At which share of Si replaced by Ge does the shear modulus of Si (diamond) reach 53 GPa, within 1 GPa? We answer this with PET-OMat-S calculations in UPET. The available settings are 0, 12.5, 50, 75 and 100 %. No other settings can be run.

The first run, at 75 %, gives 48 GPa. The result is below the target. A single run cannot tell the direction, so the next one is at 50 %. It gives 53 GPa. This is within the tolerance, so the search ends.